The search concerned ScAl3N4 (Pm-3m): at which strain along [110] under uniaxial stress would its band gap be 3.271 eV, within 0.010 eV? It was carried out with G0W0@PBE in VASP. The crystal structures had been relaxed beforehand with PBEsol. Calculations could be performed at 0, +1, +2 and +3 %, and at these settings alone.

A first run was made at 0 %. It gave 3.549 eV. The first run used the extreme setting at one end of the available range, and its value was already too high. Only settings on one side of it could therefore bring the value down, and the next run used +2 %, which gave 3.396 eV. A linear estimate from the last two runs placed the target near +3.6 %. The run was made at the nearest available setting, +3 %, and gave 3.277 eV. Since the value was within the tolerance, the search concluded, having required three runs in all.